I ask at which share of O replaced by P the lattice parameter c of Mg2As2O7 (C2/m) reaches 4.9304 Å, within 0.0080 Å, and answer this with PET-OMat-S+D3(BJ) calculations in UPET. The settings available to me were 0, 4.76, 7.14 and 14.29 %, and I have no results in between.

The initial run at 14.29 % gives a value of 5.3387 Å. I began at an extreme of the setting range and obtained a value above the target. That left settings on one side only, and I continued with 7.14 %, which yielded 4.9249 Å.

This matches the target of 4.9304 Å within the tolerance, so I stopped the search after two runs. By interpolation between the runs, a value of exactly 4.9304 Å corresponds to roughly 7.24 %.